## AlBiO3 (R3m): the pressure needed for a target lattice parameter c

For AlBiO3 (R3m), the pressure is sought that brings the lattice parameter c to 6.6093 Å, within 0.0080 Å, using PBE calculations in SIESTA 5.4.2. Calculations are available only at 0, 2.5, 5 and 7.5 GPa.

The first run, at 2.5 GPa, gives 6.7019 Å. The value so far is too high. Since pressure usually shortens the lattice parameters, the next run uses 5 GPa, which gives 6.6531 Å. A straight line through the last two runs reaches the target at about 7.2 GPa. The nearest available setting, 7.5 GPa, gives 6.6057 Å. The value falls within the tolerance, and no further runs are needed.